## Matching a prescribed band gap within crystals that contain oxygen

Among 10 crystals that contain oxygen, one with a band gap of 5.0 eV within 0.2 eV is sought. Candidates are calculated one after another using M11-L in VASP. Before these calculations, the structures had been relaxed using r2SCAN.

The table below lists the candidates together with their known mean atomic mass.

| candidate | mean atomic mass (u) |
|---|---|
| CaO (rock salt) | 28.04 |
| AlCuO2 (P6_3/mmc) | 30.63 |
| CsKNb2O6 (R3m) | 45.38 |
| KNaNb2O6 (R3m) | 34.39 |
| LaBiO4 (C2/c) | 68.65 |
| YBiO4 (C2/c) | 60.31 |
| MgO (rock salt) | 20.15 |
| KLiNb2O6 (R3m) | 32.78 |
| IrWO4 (I4_1md) | 73.34 |
| RbKNb2O6 (R3m) | 40.64 |

For crystals that contain oxygen, previous results show a smaller band gap in most cases where the mean atomic mass is higher. This relation directs the search.

The initial calculation, for LaBiO4, yields 1.3 eV. A result below the target calls for a crystal with a lower mean atomic mass. The next candidate, AlCuO2 (30.63 u), gives 2.2 eV. Since the result is too low, MgO is chosen next for its lower mean atomic mass (20.15 u). Its calculation yields 5.6 eV. Joining the two latest results by a straight line gives a mean atomic mass of roughly 22.00 u for the target. Among those left, CaO (28.04 u) is nearest, and its result is 4.3 eV. The search ended without a match. The results so far and the rule that guided the search place the wanted crystal at a mean atomic mass between 20.15 u and 28.04 u, but none of the untried candidates lies in that range. The closest result was that of MgO, at 5.6 eV.